# Which pressure gives TiS2 (R-3m) the change in volume per atom we want

Using BEEF-vdW in VASP, we look for the pressure at which TiS2 (R-3m) reaches a change in volume per atom of -7.3 %, allowing 0.3 % either way. The available settings are 1, 2, 3 and 4 GPa, and no others can be run.

Our first run is at 1 GPa, with a result of -4.3 %.

With the first run at one end of the range and its value too high, the remaining choices all lie on one side. Running 2 GPa gives -7.2 %. That lands within the tolerance, so we are done after two runs.